For Zn2GaAgSe4 (I-42m), the volume per atom should reach 23.58 Å³, within 0.02 Å³. The strain along [110] under uniaxial stress needed is found with PET-OMat-S+D3(BJ) in UPET. Calculations are available only at -2.4, -1.2, 0, +1.2 and +2.4 %.

A first run at 0 % yields 23.66 Å³. -2.4 % comes next and gives 23.48 Å³. It was chosen because the value so far is too high and stretching a crystal usually gives it more volume.

Through the last two results, a straight line meets the target at about -1.1 %, so the next run is at -1.2 %. It gives 23.57 Å³. This is within the tolerance, so the search ends after three runs.